Calculations with LDA, run in CP2K 2026.2, are used to find the biaxial strain in the (0001) plane that brings the mean nearest-neighbour distance of Zr2Te3Se (P3m1) to 2.8078 Å, allowing 0.0008 Å either way. Only certain settings are open to the calculations here, namely -0.5, 0, +0.5 and +1 %.

At 0 %, the starting point, the result is 2.8100 Å. At this point the value is too high. It is well established that stretching a crystal usually moves its atoms apart, so -0.5 % is the sensible next step. It gives 2.8059 Å. The target of 2.8078 Å falls in the gap between two neighbouring settings, -0.5 % and 0 %, and neither result is within the tolerance. The search therefore stops with -0.5 % as the closest, at 2.8059 Å. Drawing a straight line between the two results suggests the target would be met at about -0.27 %.